### Selecting a crystal from the crystals of space group P6_3/mmc by its formation energy

Calculations with SevenNet 0.13.0 at the SevenNet-0+D3(BJ) level were carried out candidate by candidate to find which of 11 crystals of space group P6_3/mmc has a formation energy of -1.12 eV/atom within 0.08 eV/atom.

From earlier calculations, the volume per atom is available for all candidates. These values are listed below.

| candidate | volume per atom (Å³) |
|---|---|
| InS | 26.32 |
| InCuO2 | 13.90 |
| TiO2 | 24.56 |
| InTe | 35.59 |
| InSe | 29.82 |
| MoS2 | 17.02 |
| NaTaO2 | 10.81 |
| WSe2 | 20.19 |
| LiTaO2 | 9.45 |
| KTaO2 | 13.02 |
| BiF3 | 12.90 |

Since earlier results for crystals of space group P6_3/mmc show that a larger volume per atom mostly goes with a higher formation energy, the candidates are chosen with this in mind.

Calculated first, WSe2 has a formation energy of -0.65 eV/atom. With the result above the target, we turned to InCuO2, whose volume per atom of 13.90 Å³ is smaller, and found -1.17 eV/atom. The search therefore ends with this crystal, which is the one that was sought.